This example searches among 14 films with (11-20) faces. The goal is an ionisation energy of 5.89 eV, within 0.10 eV. Each run calculates one candidate with PBEsol in Quantum ESPRESSO.

We already know the band gap of every candidate from earlier calculations. The values are as follows.

<table>
<tr><th>candidate</th><th>crystal structure</th><th>film</th><th>band gap (eV)</th></tr>
<tr><td>CdS(11-20)</td><td>wurtzite</td><td>4.1 Å</td><td>2.3</td></tr>
<tr><td>TaSiC2(11-20)</td><td>R3m</td><td>6.4 Å</td><td>0.2</td></tr>
<tr><td>AlGaO3(11-20)</td><td>R3c</td><td>7.3 Å</td><td>2.3</td></tr>
<tr><td>Ga2AsP(11-20)</td><td>P3m1</td><td>7.8 Å</td><td>1.5</td></tr>
<tr><td>AlB2N3(11-20)</td><td>P3m1</td><td>4.1 Å</td><td>0.8</td></tr>
<tr><td>CdZnS2(11-20)</td><td>R3m</td><td>11.8 Å</td><td>1.8</td></tr>
<tr><td>BaTaSbO6(11-20)</td><td>P312</td><td>10.7 Å</td><td>2.6</td></tr>
<tr><td>CuScO2(11-20)</td><td>P6_3/mmc</td><td>4.8 Å</td><td>2.0</td></tr>
<tr><td>Y2ScAlO6(11-20)</td><td>P-6m2</td><td>3.5 Å</td><td>3.6</td></tr>
<tr><td>MgSnO3(11-20)</td><td>R-3</td><td>7.9 Å</td><td>1.4</td></tr>
<tr><td>CdPb4Te4S(11-20)</td><td>R3m</td><td>6.6 Å</td><td>0.2</td></tr>
<tr><td>In2PN(11-20)</td><td>R3m</td><td>5.7 Å</td><td>0.4</td></tr>
<tr><td>MgZnTe2(11-20)</td><td>R3m</td><td>8.8 Å</td><td>2.1</td></tr>
<tr><td>Ga2In2SbAs3(11-20)</td><td>R3m</td><td>4.2 Å</td><td>1.4</td></tr>
</table>

What do earlier results tell us? For films with (11-20) faces, the ionisation energy is mostly higher when the band gap is larger. We pick candidates with this in mind.

First we calculate CdPb4Te4S(11-20). This gives 4.53 eV.

The value falls short of the target. Next is Ga2AsP(11-20), with a larger band gap, namely 1.5 eV. The calculation gives 5.36 eV.

This is too low. So we pick a crystal with a larger band gap: CuScO2(11-20), with 2.0 eV. It gives 4.17 eV.

The value for CuScO2(11-20) went away from the target. The band gap is clearly not the only factor. The search continues. We are too low. A crystal with a larger band gap should help. Y2ScAlO6(11-20) has 3.6 eV and gives 5.93 eV.

This crystal is the one we were looking for.